Using SevenNet-0 in SevenNet 0.13.0, we look for the shear strain between [001] and [010] that brings the mean nearest-neighbour distance of Sc5GaN6 (C2/m) to 2.205 Å, with a tolerance of 0.003 Å. The available settings are limited to 0, +1.5, +3 and +4.5 %.

Starting at +1.5 %, the result is 2.199 Å. That is too low, and a single run doesn't tell us which way to go, so a second run is made at 0 %. It gives 2.213 Å. The search ends without a match. The target of 2.205 Å falls between the results of the neighbouring settings 0 % and +1.5 %, yet both miss it by more than the tolerance. Of the two, +1.5 % comes closest with 2.199 Å. Drawing a straight line between them puts the target at about +0.9 %.